### Tuning the minimum direct gap of Si3Ge3N8 (Cc) by adjusting the biaxial strain in the (001) plane

The question is simple: for which biaxial strain in the (001) plane does the minimum direct gap of Si3Ge3N8 (Cc) come to 2.5 eV, within a margin of 0.1 eV? Calculations with PBEsol in Quantum ESPRESSO supply the answer. The choice is limited, as the calculations can be carried out only at 0, +1, +2 and +3 %.

The first run, at +1 %, gives 3.1 eV.

Too high, then. Since one result says nothing about the direction of change, a further run follows at +3 %, producing 2.5 eV.

That is within the tolerance, so the search stops here.